The question is which of 10 crystals of space group Pmmm has a density of 6.572 g/cm³, within 0.300 g/cm³. I calculated the density with HSE06 in the unnamed code, one candidate at a time. These are the candidates, along with their mean atomic mass, which is already known:

| candidate | mean atomic mass (u) |
|---|---|
| AlInSe2 | 74.94 |
| TiAl2NiCu4 | 51.84 |
| NiAgPd4Sn2 | 103.71 |
| NiCuPdSb | 87.60 |
| InNiCuPd | 85.87 |
| Co2Cu2AgAuSn2 | 98.40 |
| Al5Ag | 40.46 |
| Ta3MoC4 | 85.86 |
| ZrHf3N4 | 85.34 |
| NiCuPd4Sn2 | 98.17 |

What helps here is that, in earlier results for crystals of space group Pmmm, a higher mean atomic mass has mostly come with a higher density. So the mean atomic mass can guide which one to check.

First up: InNiCuPd, with a density of 9.986 g/cm³.

Too high. Moving to a lower mean atomic mass, the next candidate is TiAl2NiCu4 (51.84 u), which gives 6.651 g/cm³.

This crystal fits 6.572 g/cm³, which means the search is over after two runs.